For SiGe (P6_3mc), I need the biaxial strain in the (0001) plane that brings the mean nearest-neighbour distance to 2.355 Å, within 0.003 Å. The runs use Tersoff in LAMMPS 22 Jul 2025. My choice is limited to -4.5, -3, -1.5 and 0 %.

The first run, at 0 %, gives 2.391 Å.

Current result: too high. Because stretching a crystal usually moves its atoms apart, the next setting is −3 %. It gives 2.356 Å.

That is within the tolerance, so I stop here.